The aim is to identify, from 15 crystals that contain iodine, a crystal whose band gap equals 2.02 eV with a tolerance of 0.20 eV. Candidates are calculated one after another with mBJ in VASP. The geometries used here were obtained from earlier relaxations with PBEsol. Known values of the mean atomic mass for all candidates are summarised as follows.

```
candidate,structure,mean atomic mass (u)
Mg2AsI,P3m1,62.6
Na2Li2I2O,I4/mmm,47.1
BaIF,P4/nmm,94.4
CsGeI3,R3m,117.2
Cs2IF,P4/mbm,102.9
TlAgI2,I4/mcm,141.5
Sr2IN,R-3m,79.0
LuCuBiI,P3m1,143.6
LiI,rock salt,66.9
Na4ICl3,Pm-3m,40.7
ZnHgPI,Pmm2,106.0
Ca2PI,R-3m,59.5
CsNaI2O8,R-3m,44.8
Rb2SnI6,Fm-3m,116.8
Na2ICl,P4/mmm,52.1
```

For crystals that contain iodine, earlier data suggest that the band gap is mostly smaller where the mean atomic mass is higher, which is used to direct the search.

We begin with Na2Li2I2O, for which the band gap is 4.93 eV. Since the result lies above the target, the next candidate should have a higher mean atomic mass. The choice is BaIF (94.4 u), giving 4.90 eV. As this exceeds the target, a crystal with a higher mean atomic mass is chosen next: TlAgI2, with 141.5 u, which gives 1.99 eV. The result for TlAgI2, 1.99 eV, meets the target, completing the search after three runs.